Finding the biaxial strain in the (001) plane that gives Ga4As3P (Amm2) a target strain normal to the plane

This workflow looks for the biaxial strain in the (001) plane that brings the strain normal to the plane of Ga4As3P (Amm2) to 1.2 %, with a tolerance of 0.3 %. The calculations use PET-OMat-S in UPET 0.3.1. Calculations are possible at -3, -1.5, +1.5 and +3 %. Settings in between these values are not covered.

A first run is made at -3 %. It gives 2.5 %. A result that is too high can be corrected with a known relation, namely that a crystal that is stretched in a plane usually gets thinner across it. Following it, the search continues at +1.5 %, which gives -1.3 %. The last two results define a straight line that reaches the target at about -1.5 %. Since the closest setting available is -1.5 %, the next run uses it and gives 1.3 %. The search is complete after three runs, because this value is within the tolerance.